### Biaxial strain in the (0001) plane needed for a given strain normal to the plane in Li2ZrN2 (P-3m1)

The aim is to find the biaxial strain in the (0001) plane at which Li2ZrN2 (P-3m1) has a strain normal to the plane of 0.9 %, within 0.1 %. Method: MACE-MPA-0 in MACE. The search is limited to -1.6, -0.8, +0.8 and +1.6 %, as runs at other settings are not possible.

A run at +1.6 % yields -0.8 %.

The current value is too low. It is known that a crystal that is stretched in a plane usually gets thinner across it. This points to +0.8 %, and the run there gives -0.4 %.

A linear estimate from the last two runs puts the target near -1.80 %. The closest setting, -1.6 %, gives 0.9 %.

This meets the target of 0.9 % within the tolerance, and the search ends after three runs.